## Choosing the pressure that gives Sc (hcp) a target volume per atom

Here is a search problem. For Sc (hcp), at which pressure does the volume per atom come to 23.49 Å³ within 0.10 Å³? The runs use PBE in CP2K. For this exercise, a calculation can be done at 0, 2, 4 and 6 GPa, but not in between or beyond these values.

At 0 GPa, the first calculation gives 24.70 Å³. So far the result is too high. Here it helps that pressure lowers the volume per atom. Following that, we move to 4 GPa, which gives 23.14 Å³. The results at 0 GPa and 4 GPa lie on either side of the target. A run at 2 GPa, between them, gives 23.87 Å³. Settings 2 GPa and 4 GPa sit next to each other and bracket the target of 23.49 Å³, but both results fall outside the tolerance. So there is no setting to report, only the closest one, 4 GPa, which gives 23.14 Å³. Interpolating linearly between the two gives an estimate of about 3.0 GPa.